We seek the pressure at which Y2AgO4 (I4/mmm) has a lattice parameter a of 3.9730 Å, within 0.0040 Å. The answer comes from PBEsol calculations in VASP. The calculations can be done at 0, 4, 8 and 16 GPa only.

First, a run at 0 GPa. It gives 3.9963 Å. The value so far is too high. It is known that pressure usually shortens the lattice parameters. The next run therefore used 4 GPa and gave 3.9718 Å. The result lies within the tolerance. No further runs are needed.